Which of 12 crystals that contain cobalt has a net spin moment per atom of 1.226 μB, within 0.050 μB? To find out, we calculate the net spin moment per atom of one candidate after another with PBE in SIESTA 5.4.2. Before these calculations, all structures were relaxed with PBEsol. The table below gives the density of states near the Fermi level of the candidates, as obtained in earlier calculations.

```
candidate,DOS within 0.2 eV of the Fermi level (states/eV per atom)
Co2NiPd (Pmmm),1.147
Co2Ru2Si3Ge (Pm),0.637
Co6Ir (C2/m),1.272
MnFeCo3Ni3 (P4mm),1.118
Co4Ir (I4/mmm),1.323
Mn2CoCuGe2 (P-6m2),0.673
ZrVCo4Si4 (C2/m),0.586
Co4Ni3W (P-4m2),0.892
MnCoNi5Pt (Pmmm),1.246
Al2CoIr (P4/mmm),0.272
CoCu3Pt3 (Imm2),1.134
Co2Cu (P-3m1),0.688
```

Among crystals that contain cobalt, a higher density of states near the Fermi level has mostly gone together with a larger net spin moment per atom in earlier results. The search uses this as a guide. For MnCoNi5Pt, the first crystal calculated, the result is 1.011 μB. That is below the target, so we choose Co4Ir, whose density of states near the Fermi level of 1.323 states/eV per atom is higher. It gives 1.251 μB. This crystal therefore meets the requirement, which completes the search.